# Adjusting biaxial strain in the (10-10) plane to reach a target volume per atom for HfNb3N4 (P-6m2)

Using UPET with PET-OMAD-S, we determined which biaxial strain in the (10-10) plane brings the volume per atom of HfNb3N4 (P-6m2) to 10.38 Å³, allowing a deviation of 0.01 Å³. Runs are available at -2.25, -1.5, -0.75 and 0 % and at no other settings.

The first run, at 0 %, gives 10.66 Å³. Given that stretching a crystal usually gives it more volume, and that the value found so far is too high, the search continues at -0.75 %. The result there is 10.56 Å³. From the last two runs, a linear estimate puts the target at approximately -2.10 %. At -2.25 %, the closest available setting, the value is 10.37 Å³. This meets the target within the tolerance, and the search is therefore complete.